**Finding the thickness of a film with (110) faces that sets the ionisation energy of GaAs (zinc blende)**

Goal: find the thickness of a film with (110) faces that gives GaAs (zinc blende) an ionisation energy of 4.923 eV, to within 0.006 eV. Each run is a PBEsol calculation in GPAW 26.7.0. The search is limited to 4, 8, 12.1 and 16.1 Å. Runs at other settings are not possible.

At 8 Å, the first run gives 4.995 eV.

That is too high. We need a second point to see the trend and choose 4 Å. The result is 5.261 eV.

The last step went the wrong way. We go to the other side, to 12.1 Å, and get 4.942 eV.

The value moved toward the target but stopped short. At 16.1 Å, further on, it is 4.926 eV.

The result meets the tolerance. We stop here.